## Finding the strain along [111] under uniaxial stress that gives Si3SnC4 (P-43m) the wanted volume per atom

Problem: at which strain along [111] under uniaxial stress does the volume per atom of Si3SnC4 (P-43m) reach 11.21 Å³, to within 0.01 Å³? We answer this with LDA calculations in VASP. Keep in mind that calculations are available only at -3.6, -2.4, -1.2 and 0 %, so the answer has to be one of these settings.

At 0 %, the first calculation yields 11.40 Å³. So far the result is too high. Recall that stretching a crystal usually gives it more volume. Following that, we try -1.2 % next and obtain 11.30 Å³. Fitting a straight line to the last two results suggests -2.3 %. Rounding to the nearest available setting, we run -2.4 % and get 11.20 Å³. This is within the tolerance, so the search stops here.